# Adjusting the biaxial strain in the (110) plane to reach a set volume per atom in Al2Au (antifluorite)

We sought the biaxial strain in the (110) plane at which the volume per atom of Al2Au (antifluorite) reaches 18.58 Å³ to within 0.01 Å³, using PET-OMat-S calculations in UPET. Runs are available at -0.8, 0, +0.8 and +1.6 % and at no other settings.

An initial calculation at 0 % returned 18.46 Å³. The current result was too low, and given that stretching a crystal usually gives it more volume, the appropriate next setting was +1.6 %. This run returned 18.58 Å³. With this value inside the tolerance, the search was concluded.